Dependence of the lattice parameter a of Ba2ZrTiO6 (Pmm2) on pressure

At which pressure does Ba2ZrTiO6 (Pmm2) attain a lattice parameter a of 4.0595 Å, to within 0.0030 Å? This was determined from PBEsol calculations performed with VASP. Calculations are available only at the following settings: 0, 3, 6 and 9 GPa.

We began at 3 GPa, which yields 4.0796 Å. Because pressure usually shortens the lattice parameters, a value that is too high indicates on which side the target lies. The next run was therefore made at 9 GPa and yielded 4.0386 Å. Drawing a straight line through the two most recent runs gives an estimate of about 5.9 GPa. The nearest setting available is 6 GPa, which yields 4.0584 Å. This agrees with the target of 4.0595 Å within the tolerance, and the search ends after three runs.

All of the calculations discussed in this section are listed below in the order of execution.

```json
[
  {"pressure (GPa)": 3, "a (Å)": 4.0796},
  {"pressure (GPa)": 9, "a (Å)": 4.0386},
  {"pressure (GPa)": 6, "a (Å)": 4.0584}
]
```